# Which of the crystals of space group Cm has the wanted density

We searched 10 crystals of space group Cm for one with a density of 5.3 g/cm³, within 0.1 g/cm³, computing the density of each candidate in turn with PBEsol in Quantum ESPRESSO 7.5. We already had the mean atomic mass of each candidate, listed here.

```
candidate	mean atomic mass (u)
HfWN2	97.59
Li4Sb3Br3	63.28
AlB3N4	14.43
Al3Ga3PN5	32.59
Sn2Bi2Te4Se	138.31
Al4SbAs2P	51.31
AlGa2InSb4	96.04
AlGa2Sb3As4P2	74.45
ZrWMoO8	45.36
GaIn3As2P2	78.25
```

Among crystals of space group Cm, a higher mean atomic mass has mostly gone with a higher density in earlier results, and this guides which candidate to try. The first candidate is AlB3N4, whose density comes out as 3.4 g/cm³. Too low, so a higher mean atomic mass was needed next. Al3Ga3PN5, with a mean atomic mass of 32.59 u, yields 4.4 g/cm³. A straight line through the last two results puts the target at a mean atomic mass of about 48.93 u. Of the remaining candidates, Al4SbAs2P (51.31 u) comes nearest, and it gives 3.6 g/cm³. The result for Al4SbAs2P moved away from the target, against the rule of thumb, so the mean atomic mass is clearly not all that counts. We continued the search nonetheless. Since the result is too low, we chose AlGa2Sb3As4P2, whose mean atomic mass is higher at 74.45 u, and obtained 5.3 g/cm³. That is close enough to the target, 5.3 g/cm³, and the search ends with this crystal after four runs.